# Adjusting pressure to reach a chosen mean nearest-neighbour distance in SnO2 (rutile)

Here the pressure is varied until the calculated mean nearest-neighbour distance of SnO2 (rutile) lies within 0.002 Å of 2.042 Å. All runs use PBEsol in GPAW. Calculations are limited to a fixed set of settings, namely 0, 4, 8 and 12 GPa.

The search begins at 0 GPa, where the calculation gives 2.062 Å. The latest result is too high. The next setting is taken from the side indicated by the fact that pressure usually brings the atoms closer together, so the search proceeds to 4 GPa, where the value is 2.043 Å. This result lies within the tolerance around the target of 2.042 Å, so the search stops here after two runs.